### Search over pressure for a given minimum optical phonon frequency of NiPt (P4/mmm)

For NiPt (P4/mmm), we look for the pressure at which the minimum optical phonon frequency equals 153.82 cm⁻¹ within a tolerance of 0.60 cm⁻¹. The answer is found by running SevenNet-0 calculations in SevenNet 0.13.0 at several settings. Calculations in this data set can be run only at 0, 4, 8 and 16 GPa, and no intermediate settings are available.

The first run, at 8 GPa, gives 147.76 cm⁻¹.

The result is too low, but one run cannot show which way the setting should change, so the next calculation is done at 16 GPa. It gives 153.41 cm⁻¹.

This meets the target of 153.82 cm⁻¹ within the tolerance, and the search stopped after two runs in total.